The pressure at which Nb2C (CdI2 type) attains a given mean nearest-neighbour distance

A search was made for the pressure at which the mean nearest-neighbour distance of Nb2C (CdI2 type) equals 2.1782 Å to within 0.0010 Å, using PBEsol as implemented in CP2K 2026.2. Calculations are available only at 0, 3, 6 and 12 GPa, so the search is confined to these settings.

At 0 GPa, the initial run yields 2.1911 Å. Because pressure usually brings the atoms closer together, a result that is too high points to the side of the range where 3 GPa lies, and the run at that setting gave 2.1843 Å. The straight line connecting the two latest results crosses the target at about 5.7 GPa, and the nearest available choice, 6 GPa, gives 2.1778 Å. That result falls within the tolerance, which brought the search to an end.